### Search among chlorine vacancies for a specified defect formation energy

Which of 14 chlorine vacancies has a defect formation energy of 3.8 eV, within 0.1 eV, was determined by calculating the defect formation energy of the candidates one by one with PBE in VASP 6.6.1.

Below, the maximum shift of a host atom known from earlier calculations is tabulated for each of the candidates.

| candidate | crystal structure | defect | max. shift of a host atom (Å) |
|---|---|---|---|
| Cs4PCl | Pmc2_1 | Cl vacancy, cell of 23 atoms | 0.187 |
| Ni3Sn2PCl | R3m | Cl vacancy, cell of 27 atoms | 0.293 |
| Cs2CrAgCl6 | P-3m1 | Cl vacancy, cell of 29 atoms | 0.378 |
| Rb2WCl6 | Fm-3m | Cl vacancy, cell of 35 atoms | 0.279 |
| BaHfCCl | R3m | Cl vacancy, cell of 27 atoms | 0.039 |
| K2NaCl3 | P-3m1 | Cl vacancy (next to 3 K and 3 Na), −1.2% biaxial strain in the (0001) plane, cell of 23 atoms | 0.055 |
| KLaCl4 | R-3m | Cl vacancy (10-fold site), cell of 23 atoms | 0.233 |
| AlCl3 | R-3c | Cl vacancy, cell of 31 atoms | 0.257 |
| Rb4FeSbCl12 | P4/mmm | Cl vacancy (site 2 of 4), cell of 35 atoms | 0.637 |
| Ca6BiPCl6 | P4/mmm | Cl vacancy (site 2 of 3), cell of 27 atoms | 0.049 |
| CsRbCl2O6 | R3m | Cl vacancy (site 2 of 2), cell of 29 atoms | 1.582 |
| CsMgCl3 | P6_3/mmc | Cl vacancy, cell of 29 atoms | 0.095 |
| ZrBrCl | P4/nmm | Cl vacancy, cell of 23 atoms | 0.828 |
| KAuCl4 | P2_1/c | Cl vacancy (site 2 of 4), cell of 23 atoms | 0.315 |

Candidates were selected with the help of earlier results for chlorine vacancies, which show that a larger maximum shift of a host atom mostly coincides with a lower defect formation energy.

Initially, the Cl vacancy in Rb2WCl6 was calculated, and its defect formation energy was found to be 3.0 eV. Since the value fell short of the target, the Cl vacancy in K2NaCl3, with a smaller maximum shift of a host atom of 0.055 Å, was calculated next, yielding 4.4 eV. Fitting a straight line to the last two results pointed to a maximum shift of a host atom of about 0.151 Å. Next was the Cl vacancy in Cs4PCl, with 0.187 Å, the nearest available. Result: 4.0 eV. A straight line through the last two results put the target at a maximum shift of a host atom of about 0.253 Å. Of the candidates left, the Cl vacancy in AlCl3 came nearest, at 0.257 Å, and gave 3.5 eV. This result is too low, so a crystal with a smaller maximum shift of a host atom was chosen next: the Cl vacancy in KLaCl4, whose maximum shift of a host atom is 0.233 Å. It gave 3.7 eV. This crystal is therefore the one that was sought, and the search was ended.